Which of the films that contain aluminium has the wanted electron affinity

This search covers 9 films that contain aluminium. The target is an electron affinity of 3.474 eV, within 0.040 eV, and each candidate gets its own PBE+D3 run in GPAW 26.7.0. The relaxed structures come from PBEsol. The table lists the band gap of each candidate from earlier calculations.

\begin{tabular}{lrrr}
\hline
candidate & crystal structure & film & band gap (eV) \\
\hline
SrAl2Si2(11-20) & P-3m1 & 8.4 Å & 0.4 \\
AlP(11-20) & wurtzite & 11.6 Å & 1.9 \\
AlGaInSb3(010) & Cm & 13.3 Å & 0.7 \\
GaAlSb2(11-20) & R3m & 8.7 Å & 0.7 \\
AlGaInP3(11-20) & P3m1 & 5.9 Å & 0.6 \\
AlInSbAs(11-20) & R3m & 4.3 Å & 1.5 \\
AlN(10-10) & wurtzite & 13.5 Å & 2.8 \\
Li2AlGaO4(010) & C2/m & 5.7 Å & 3.1 \\
AlGa2SbAs2(11-20) & P3m1 & 8.3 Å & 0.9 \\
\hline
\end{tabular}

Earlier results show a trend for films that contain aluminium. A larger band gap usually comes with a smaller electron affinity. We choose candidates with this in mind.

For AlGaInSb3(010), the first candidate, the electron affinity is 3.744 eV. Too high. Next is AlInSbAs(11-20), whose band gap is larger, at 1.5 eV. The result is 3.460 eV. This crystal fits, and the search is done after two runs.